# The substitution energy of lead-doped crystals: a screening for a specified value

The question is which of 15 lead-doped crystals has a substitution energy of 3.4 eV, within 0.3 eV. The substitution energy is calculated for one candidate at a time with PET-OMat-S+D3(BJ) in UPET. Values of the distance to the site's neighbours from earlier calculations are available for all candidates and are collected below.

| candidate | crystal structure | defect | mean distance to neighbours (Å) |
|---|---|---|---|
| Al3InAs4 | P-43m | Pb-doped, cell of 32 atoms | 2.7385 |
| Ga3InTe4 | P3m1 | Pb-doped, cell of 32 atoms | 2.9444 |
| LiAlO2 | R-3m | Pb-doped, −0.75% biaxial strain in the (0001) plane, cell of 28 atoms | 2.1965 |
| Ga4InAs3P2 | R3m | Pb-doped, cell of 40 atoms | 2.6845 |
| Bi4Sb2Te9 | – | Pb-doped, sheet, cell of 30 atoms | 3.2067 |
| LaAuO2 | P6_3/mmc | Pb-doped, cell of 32 atoms | 2.5312 |
| YPtSb | half-Heusler | Pb-doped, cell of 24 atoms | 2.8670 |
| GaInAsP | P3m1 | Pb-doped, cell of 36 atoms | 2.6507 |
| NaBr | rock salt | Pb-doped, cell of 32 atoms | 3.0482 |
| MgAlInO4 | R3m | Pb-doped, cell of 28 atoms | 2.1958 |
| AlInP2 | Cm | Pb-doped, cell of 32 atoms | 2.6155 |
| Al2CdTe4 | I-4 | Pb-doped, cell of 35 atoms | 3.0136 |
| Bi2BrClO2 | P4mm | Pb-doped, cell of 24 atoms | 2.5184 |
| BiSe | P-3m1 | Pb-doped, cell of 36 atoms | 3.0370 |
| ScAlGa2N4 | P-42m | Pb-doped, cell of 32 atoms | 2.1993 |

Earlier results for lead-doped crystals show that those with a larger distance to the site's neighbours mostly have a lower substitution energy. This guides the choice of candidates. The first calculation concerns Pb-doped LiAlO2. Its substitution energy comes out at 10.2 eV. To bring the result down, a candidate with a larger distance to the site's neighbours is needed. The next calculation is for Pb-doped Ga3InTe4, with a distance to the site's neighbours of 2.9444 Å, and gives 0.9 eV. The straight line defined by the two most recent results reaches the target at a distance to the site's neighbours near 2.7434 Å. Accordingly, Pb-doped Al3InAs4 is calculated next, its distance to the site's neighbours of 2.7385 Å being the closest among those left. The result is 1.7 eV. A straight line through the last two results puts the target at a distance to the site's neighbours of about 2.3010 Å. Of the remaining candidates, Pb-doped ScAlGa2N4 comes closest (2.1993 Å), and it gives 3.2 eV. This lies within the tolerance, and the crystal is accordingly the one being looked for.